In this example we search 8 crystals of space group Pm for a density of 6.892 g/cm³, allowing 0.100 g/cm³, and we calculate the density of one candidate at a time with PET-OMAD-S+D3(BJ) in UPET 0.3.1. We already know the mean atomic mass of all the candidates, and it is given in the following table.

| candidate | mean atomic mass (u) |
|---|---|
| Mo4Se3S5 | 65.1 |
| Bi4Sb4Te6SeS5 | 116.4 |
| Ga4In4As7P | 80.8 |
| Al7InN8 | 26.0 |
| Ga3AlN4 | 36.5 |
| ZrSi5N8 | 24.6 |
| Y2Sc4GaInN8 | 40.9 |
| Bi4Sb4Te6Se3S3 | 121.1 |

Our choice is guided by earlier results for crystals of space group Pm, in which a higher mean atomic mass mostly went along with a higher density. For the first candidate, Al7InN8, the density comes to 3.977 g/cm³. As the last result is too low, we pick Bi4Sb4Te6Se3S3, whose mean atomic mass of 121.1 u is higher, and find 7.333 g/cm³. By a linear estimate from the last two results, the target should lie at a mean atomic mass of about 108.6 u. The candidate left that comes nearest is Bi4Sb4Te6SeS5, with 116.4 u, and its result is 7.176 g/cm³. Since the result is too high, Ga4In4As7P comes next. Its mean atomic mass of 80.8 u is lower. The calculation gives 5.548 g/cm³. So the search comes to an end without finding the crystal. If the guiding rule holds, its mean atomic mass ought to lie between 80.8 u and 116.4 u, and the results gathered so far agree with that, but no candidate we have not yet tried has a mean atomic mass in this range. The closest value we obtained was 7.176 g/cm³, for Bi4Sb4Te6SeS5.